Target maximum zone-centre phonon frequency without LO shift 95.4 cm⁻¹, tolerance 20.0 cm⁻¹, among 10 crystals that contain strontium. Calculations one candidate at a time, PBE in CP2K 2026.2. Each candidate's mean atomic mass is already available:

\begin{tabular}{lrr}
\hline
candidate & structure & mean atomic mass (u) \\
\hline
Sr2TiPbO6 & P4/mmm & 53 \\
SrSnO3 & cubic perovskite & 51 \\
Sr6BiAsN2 & Fm-3m & 84 \\
BaSrZr2Te6 & P-6m2 & 117 \\
Sr2ZrHfO6 & Fm-3m & 54 \\
Sr4Pb3 & I-43d & 139 \\
SrSi2 & CdI2 type & 48 \\
SrLi3ScTe4 & P-43m & 74 \\
Ba2SrPbO & P4/mmm & 117 \\
BaSrZr2Se6 & P-6m2 & 88 \\
\hline
\end{tabular}

Earlier results for crystals that contain strontium show that a higher mean atomic mass mostly goes with a lower maximum zone-centre phonon frequency without LO shift. This guides the choice of the next candidate. The first candidate, Ba2SrPbO, gives 208.6 cm⁻¹. A higher mean atomic mass should lower the result. Candidate Sr4Pb3 (139 u) gives 106.1 cm⁻¹. This crystal is the one sought. Search complete.